Selection among crystals that contain indium by maximum zone-centre phonon frequency without LO shift

From a set of 11 crystals that contain indium, a crystal with a maximum zone-centre phonon frequency without LO shift of 342.9 cm⁻¹ is sought, with a tolerance of 20.0 cm⁻¹. The maximum zone-centre phonon frequency without LO shift is computed for one candidate at a time using MACE-MPA-0 in MACE. For all candidates, the mean atomic mass is available in advance. The values are as follows.

| candidate | structure | mean atomic mass (u) |
|---|---|---|
| InP | zinc blende | 72.9 |
| In3Te2S | P-3m1 | 105.3 |
| InNiSb | half-Heusler | 98.4 |
| Al3In2Sb4As | R3m | 87.3 |
| InCu3O2 | Pmma | 56.2 |
| In3Ni2Cu | Cmmm | 87.6 |
| AlGa3In4N8 | Pm | 50.5 |
| Ga2In3AsN4 | Imm2 | 61.5 |
| Al3Ga2InN6 | Pm | 34.9 |
| K2GaInS4 | I-4 | 48.9 |
| GaInS2 | I222 | 62.2 |

The selection of candidates is guided by earlier results for crystals that contain indium, in which a higher mean atomic mass mostly goes with a lower maximum zone-centre phonon frequency without LO shift.

For Al3Ga2InN6, the first crystal considered, the calculation gives 746.4 cm⁻¹. The value lies above the target. The search therefore moves to InP, whose mean atomic mass of 72.9 u is higher, and obtains 281.9 cm⁻¹. The straight line through the two latest results reaches the target at a mean atomic mass near 67.9 u. GaInS2, whose mean atomic mass of 62.2 u is the closest among those left, gives 340.4 cm⁻¹. With this result the search is complete after three runs. The crystal matches 342.9 cm⁻¹ within the tolerance.